A crystal with a band gap of 5.24 eV within 0.20 eV is sought among 10 crystals that contain calcium. The calculations, performed one candidate at a time, employ HSE06 in VASP 6.6.1. Prior to these calculations, all structures had been relaxed using PBE.

The mean atomic mass of each candidate, already known, is listed below.

| candidate | mean atomic mass (u) |
|---|---|
| Ca2ScTaO6 (Pmm2) | 40.21 |
| CaCdF4 (Pmmn) | 38.08 |
| CaCdAsCl (P-6m2) | 65.72 |
| CaSe (rock salt) | 59.52 |
| CaB2C2 (I4/mcm) | 17.14 |
| BaCaAs (I4/mmm) | 84.11 |
| CaMgGe (half-Heusler) | 45.67 |
| Ca2SiCO6 (R32) | 21.62 |
| CaO (rock salt) | 28.04 |
| Ca2PbP2 (P-4m2) | 69.86 |

The choice of the next candidate is informed by earlier results for crystals that contain calcium, in which the band gap tends to be smaller where the mean atomic mass is higher.

1. Calculation of the band gap of Ca2SiCO6, the first candidate, gives 5.58 eV.
2. This result is too high, so a crystal with a higher mean atomic mass is chosen next: CaO, with a mean atomic mass of 28.04 u. It gives 5.32 eV.

The target is reached by CaO, which gives 5.32 eV, after two runs in total.